We look for the biaxial strain in the (0001) plane that brings the volume per atom of Cu6Pt (R-3m) to 12.577 Å³ (tolerance 0.020 Å³), calculating with PET-OMat-S in UPET. The available settings are -3, -2, -1 and 0 %, and no others.

Run one is at −1 % and yields 12.421 Å³. So far the result is too low. We know that stretching a crystal usually gives it more volume. That points to 0 %, which gives 12.568 Å³. This meets the target, and we stop.